**Which of the crystals of space group Pm has the wanted effective electron mass?**

Using PBEsol in CP2K, we calculate the effective electron mass of 11 crystals of space group Pm one at a time until one comes to 1.112 mₑ, within 0.030 mₑ.

From earlier calculations, the minimum direct gap of each candidate is already known, and the table below lists these values.

```
candidate    minimum direct gap (eV)
ZrSi5N8                         2.66
BaZn4Pb7S12                     1.39
Hg2Pb6Se5S3                     0.62
Si5PbN8                         1.95
Si4GeSnN8                       3.03
ZnCd3Se2S2                      0.72
HfSn2N4                         0.83
ScGa2BP4                        0.86
ZrHfGeSnO8                      1.67
ZrHf2SiO8                       4.04
ZrWO5                           1.13
```

Within crystals of space group Pm, earlier results show the minimum direct gaps and effective electron masses mostly rising together, with a larger minimum direct gap usually meaning a larger effective electron mass. This is what guides our choice. We start with ZrSi5N8, which gives 1.036 mₑ. The result is below the target, so we pick a crystal with a larger minimum direct gap. Si4GeSnN8, at 3.03 eV, gives 0.433 mₑ. The result for Si4GeSnN8 moved away from the target, against the rule of thumb, so the minimum direct gap is not all that counts. We carry on with the search. To bring the result up, we choose ZrHf2SiO8, whose minimum direct gap is larger at 4.04 eV. The calculation gives 1.124 mₑ. This is the crystal we were looking for, and the search ends here.